Calculations with MACE-MPA-0 in MACE 0.3.16, made for one candidate at a time, are to find which of 10 crystals that contain bismuth has an elastic constant C11 of 100.15 GPa, within 6.00 GPa. The formation energy of every candidate is known from previous calculations and is collected in the following table.

```
candidate,formation energy (eV/atom)
NaHf2BiO6 (R3),-2.85
AlBiTeO2 (I4mm),-1.42
TiAlBi2O6 (P4/mmm),-2.14
Ca4BiSbO (I4mm),-1.61
AlBiSbAs (R3m),0.12
LiSn2BiO6 (R3),-1.70
LaLuBiAs (R3m),-1.18
YBiTeO2 (I4mm),-2.03
Zr5Bi3Sb (P6_3/mcm),-0.44
InAg5BiO6 (P312),-0.75
```

Earlier results for crystals that contain bismuth show that those with a higher formation energy mostly have a lower elastic constant C11. This relation guides the choice among the candidates.

1. For AlBiSbAs, the first candidate, the calculated elastic constant C11 is 25.96 GPa.
2. The result is too low. The next candidate therefore has a lower formation energy: InAg5BiO6, at −0.75 eV/atom, which gives 95.58 GPa.

This crystal meets the target, and the search ends after two runs.